A search by ionisation energy among films that contain aluminium

The task is to find, among 13 films that contain aluminium, one with an ionisation energy of 4.695 eV, within 0.200 eV. Candidates are calculated one by one with PBEsol in CP2K.

We start from known values. Earlier calculations give the following band gap for the candidates:

```
candidate,crystal structure,film,band gap (eV)
AlGa4As5(100),I-4,9.0 Å,0.77
MgAlInO4(11-20),R3m,6.6 Å,1.85
AlIn2As2P(010),Imm2,6.2 Å,0.47
TaAlO4(001),P2/c,9.8 Å,3.12
YAl2N3(10-10),P-3m1,13.4 Å,0.17
Al2GaInN4(100),I-4,11.4 Å,0.34
AlHO2(010),Pnma,4.3 Å,3.84
CaAl2Si2(11-20),P-3m1,4.1 Å,0.73
Al2O3(0001),R-3c,10.8 Å,4.92
AlGa2N3(11-20),P3m1,9.5 Å,1.87
AlCoO3(0001),R-3,4.3 Å,0.89
Al2TeC(11-20),R3m,12.7 Å,0.31
VAlO4(100),I-4m2,7.4 Å,1.55
```

Among films that contain aluminium, earlier results link the two properties. When the band gap is larger, the ionisation energy is mostly higher. The choice follows this.

AlIn2As2P(010) is calculated first. It gives 5.098 eV.

The result is above the target. So the next pick is Al2TeC(11-20), with a smaller band gap of 0.31 eV. It gives 4.430 eV.

The value falls short. The choice moves to a larger band gap: Al2GaInN4(100), at 0.34 eV. It gives 4.768 eV.

This crystal matches the target 4.695 eV. The search stops after three runs.